At which biaxial strain in the (010) plane does the effective hole mass of PbSO3 (P2_1/m) reach 2.41 mₑ, within 0.02 mₑ? Calculations with LAK in VASP are used to answer this question. The geometries were not optimised in these calculations but taken from an earlier relaxation with PBEsol. Calculations are available only at the following settings: 0, +0.75, +1.5 and +2.25 %.

An initial run is made at +0.75 %, and it gives 2.46 mₑ.

This is too high, and a single run does not show which way to go, so a second run is made at 0 %. It gives 2.34 mₑ. The search ended without a match. The target of 2.41 mₑ falls between the results for the adjacent settings 0 % and +0.75 %, but both miss it by more than the tolerance allows. The nearest result came from +0.75 %, with 2.46 mₑ. Interpolating linearly between the two suggests the target would be reached at about +0.44 %.